The aim is to find the biaxial strain in the (001) plane for which MgZnO2 (P-4m2) has a strain normal to the plane of 1.145 %, to within 0.200 %. Calculations with PBE, carried out in the unnamed code, serve this purpose. Results can be obtained at -1.5, -0.75, +0.75 and +1.5 %, and at no other settings.

The starting point is +1.5 %, which gives -2.333 %.

The result so far is too low. The relation that a crystal that is stretched in a plane usually gets thinner across it determines the side on which the search continues, and the calculation at -0.75 % yields 1.113 %. With this result the target of 1.145 % is met within the tolerance, and the search is complete.